**Adjusting biaxial strain in its plane to reach a set electron affinity for GeSe2 (single layer)**

Objective: an electron affinity of 5.77 eV ± 0.01 eV for GeSe2 (single layer), reached by adjusting the biaxial strain in its plane. Method: r2SCAN, run in GPAW. The available settings are limited to 0, +0.8, +1.6 and +3.2 %, and no runs are possible in between.

Run 1 at 0 %: 5.71 eV. With +0.8 %, the next run gives 5.76 eV. This follows from the first run, which used the outermost setting and returned a value that was too low, so only one side of the range was left to search. This is within tolerance of the target, and the search ends.